The search concerns 12 crystals that contain niobium, and the goal is a formation energy of -0.4525 eV/atom, within 0.1000 eV/atom. With r2SCAN in GPAW, the candidates are calculated one at a time. For every candidate the mean atomic mass is known in advance. The values are given below.

```
candidate           mean atomic mass (u)
TaNb3P4 (C2/m)                        73
Nb2BC (R-3m)                          52
CaNbVO6 (Cm)                          31
Ti2NbCN2 (Amm2)                       38
TaNb3C2N2 (Pm)                        64
Ba2NbPbO6 (P4/mmm)                    67
TiNbO4 (Pmn2_1)                       34
Ta2Nb2TeC2S (Pmm2)                    91
ZrHfNb2O8 (Cm)                        49
TaNb5C6 (P-6)                         60
NbW3C2N2 (Pmm2)                       87
Hf2NbVO8 (Cmm2)                       52
```

Earlier results for crystals that contain niobium show that those with a higher mean atomic mass mostly have a higher formation energy. This trend guides the choice of candidates.

Calculated first, ZrHfNb2O8 has a formation energy of -3.2165 eV/atom.

Being too low, the value points to a higher mean atomic mass. Accordingly, Ta2Nb2TeC2S (91 u) is calculated next, giving -0.3994 eV/atom.

Since this falls within the tolerance, the search is complete and this crystal is the answer.